Picking a crystal from crystals of three elements by its longitudinal speed of sound

Which of 11 crystals of three elements has a longitudinal speed of sound of 3.38 km/s, within 0.10 km/s? We calculate the longitudinal speed of sound one candidate at a time with PBEsol in VASP 6.6.1. For each candidate, the volume per atom from earlier calculations is listed here.

```json
[
  {"candidate": "Na3BiSe4 (I-43m)", "volume per atom (Å³)": 25.661},
  {"candidate": "CdCuO2 (P4/mmm)", "volume per atom (Å³)": 11.416},
  {"candidate": "Y3GaN4 (P-43m)", "volume per atom (Å³)": 16.069},
  {"candidate": "Ge2SnPb (P-4m2)", "volume per atom (Å³)": 30.035},
  {"candidate": "MgHg2Te3 (I-4m2)", "volume per atom (Å³)": 34.194},
  {"candidate": "K5Na3S4 (P-43m)", "volume per atom (Å³)": 29.464},
  {"candidate": "In2AsP (R3m)", "volume per atom (Å³)": 26.792},
  {"candidate": "SrTaO3 (cubic perovskite)", "volume per atom (Å³)": 13.021},
  {"candidate": "YInAu2 (Heusler)", "volume per atom (Å³)": 20.371},
  {"candidate": "K4IF3 (Pm-3m)", "volume per atom (Å³)": 28.118},
  {"candidate": "GaIn5Sb6 (P3m1)", "volume per atom (Å³)": 33.645}
]
```

For crystals of three elements, earlier results show that the longitudinal speed of sound is mostly lower where the volume per atom is larger. We let this guide the search.

First up is CdCuO2, which gives 5.31 km/s. The last value is too high. A larger volume per atom points to Na3BiSe4, at 25.661 Å³, which gives 2.34 km/s. A linear estimate based on the last two results gives a volume per atom of about 20.673 Å³. The closest remaining candidate, YInAu2 with 20.371 Å³, gives 3.41 km/s. This crystal meets the target, and the search ends after three runs.